Goal: a lattice parameter c of 12.20 Å for CaHfAl2O6 (R32), within 0.02 Å, by choosing the pressure. Method: PBEsol, run in VASP. Only the settings 0, 3, 6, 9 and 12 GPa are open to us.

The starting point is 0 GPa. There the value is 12.49 Å. So far the value is too high. We know that pressure usually shortens the lattice parameters. The search therefore moves to 6 GPa. The result is 12.33 Å. A linear estimate from the last two runs points to about 10.9 GPa. The closest setting we can use is 12 GPa. The result there is 12.19 Å. This meets the target within the tolerance. The search took three runs.